## Finding the strain along [001] under uniaxial stress at which Ba2TaBiO6 (I4/m) reaches a target volume per atom

The exercise asked at which strain along [001] under uniaxial stress the volume per atom of Ba2TaBiO6 (I4/m) reached 15.916 Å³, within 0.010 Å³. Calculations with r2SCAN in the unnamed code were used to answer it. The available settings were -1.2, 0, +1.2 and +2.4 %, and no calculations were made between or beyond them.

The first run, at 0 %, gave 15.760 Å³.

At this stage the value was too low. It is known that stretching a crystal usually gives it more volume. The search therefore continued with +2.4 %, and the result was 15.918 Å³.

The run at +2.4 % gave 15.918 Å³, which was within the tolerance, so the search ended there.

Interpolated between the runs, the value of 15.916 Å³ itself corresponded to about +2.37 %.